Which of 9 crystals of four elements has a volume per atom of 13.852 Å³, within 0.500 Å³? To answer this, the volume per atom is computed for each candidate in turn, with PBEsol in VASP. Known values of the mean atomic mass for all candidates are given in the table.

\begin{tabular}{lrr}
\hline
candidate & structure & mean atomic mass (u) \\
\hline
ZnCd4SeS4 & Cm & 72.2 \\
CrWMo2N4 & P3m1 & 60.5 \\
Nb3AlPtMo3 & Pmm2 & 98.6 \\
Sc2AlInO6 & R3 & 32.8 \\
Zr2HfTiO8 & Cmm2 & 44.7 \\
Zn5PbSe4S2 & Cm & 76.2 \\
LaYSc2O6 & P-3m1 & 41.4 \\
Ta5NbMn2S12 & P321 & 74.6 \\
Hf2TiVSi8 & Cm & 56.7 \\
\hline
\end{tabular}

Earlier results for crystals of four elements show that a higher mean atomic mass mostly goes with a larger volume per atom. This tendency guided the choice of candidates. ZnCd4SeS4 is calculated first and gives 24.232 Å³. The result lies above the target, so Sc2AlInO6, whose mean atomic mass is lower at 32.8 u, is calculated next. It yields 10.998 Å³. A straight line through the last two results puts the target at a mean atomic mass of about 41.3 u. Of the remaining candidates, LaYSc2O6 comes nearest, with 41.4 u, and gives 14.043 Å³. This crystal is therefore the one sought.